I looked for a crystal among 12 crystals of two elements whose transverse speed of sound is 3.466 km/s to within 0.100 km/s, computing one at a time with MACE-MPA-0 in MACE 0.3.16.

The mean nearest-neighbour distance of every candidate is already known from previous calculations:

```
candidate   structure  mean nearest-neighbour distance (Å)
In3Au2          P-3m1                                2.866
Nb5Mo3         P4/mmm                                2.784
NiO              R-3m                                2.125
Ga3Ag2          P-3m1                                2.687
Cu5W           P6_322                                2.586
Ta2Ni3         P4/nmm                                2.597
CoRh          WC type                                2.600
Nb3C2            Pnma                                2.250
NbCo3      Cu3Au type                                2.581
Co3Pd2           C2/m                                2.543
NbO2         fluorite                                2.188
NiBi2            P31m                                2.675
```

Going by past results for crystals of two elements, those with a larger mean nearest-neighbour distance mostly show a lower transverse speed of sound, and the candidate is chosen accordingly.

The first candidate is CoRh, with a transverse speed of sound of 3.346 km/s. Fell short. Next, NbCo3, whose mean nearest-neighbour distance is smaller at 2.581 Å, gives 3.414 km/s. This hits the target: NbCo3 at 3.414 km/s, after two runs in total.